Among 12 crystals of four elements, we looked for an elastic constant C33 of 199.55 GPa to within 10.00 GPa, calculating one candidate at a time with PET-OMat-S in UPET 0.3.1.

The table below lists the mean nearest-neighbour distance of each candidate, taken from earlier calculations.

| candidate | mean nearest-neighbour distance (Å) |
|---|---|
| ZrTaAlC (P-3m1) | 2.40 |
| LiZr4AlC2 (P-6m2) | 2.51 |
| ZrTi2Cr2N5 (R3m) | 2.11 |
| CsY2AsC (P4mm) | 2.73 |
| V2CuAuS4 (P-6m2) | 2.28 |
| B3SbAsP (P3m1) | 2.06 |
| NbCrRu4N6 (P-3m1) | 2.10 |
| Ti2NbC2N (I4mm) | 2.13 |
| LaZn2AlAs (P4/nmm) | 2.70 |
| Y2ZnSnS6 (P-6m2) | 2.50 |
| AlGa2In3P6 (P3m1) | 2.44 |
| ZrHfAl4C5 (R3m) | 2.09 |

Among crystals of four elements, a larger mean nearest-neighbour distance had mostly gone with a lower elastic constant C33 in earlier results, and we chose candidates accordingly. For NbCrRu4N6, the first candidate, the result was 361.37 GPa. The value was above the target. We moved to a larger mean nearest-neighbour distance and took ZrTaAlC (2.40 Å), which gave 263.07 GPa. The last two results, on a straight line, pointed to a mean nearest-neighbour distance of about 2.59 Å. Among those left, LiZr4AlC2 (2.51 Å) was nearest. Its result was 72.21 GPa. Joining the last two results by a straight line gave a mean nearest-neighbour distance of about 2.44 Å. We took AlGa2In3P6, the nearest remaining candidate at 2.44 Å, and got 143.25 GPa. The search ended without a match. Based on the results so far and the rule that guided the search, the wanted crystal should have had a mean nearest-neighbour distance between 2.40 Å and 2.44 Å, but none of the untried candidates fell in that range. The closest result was that of AlGa2In3P6, at 143.25 GPa.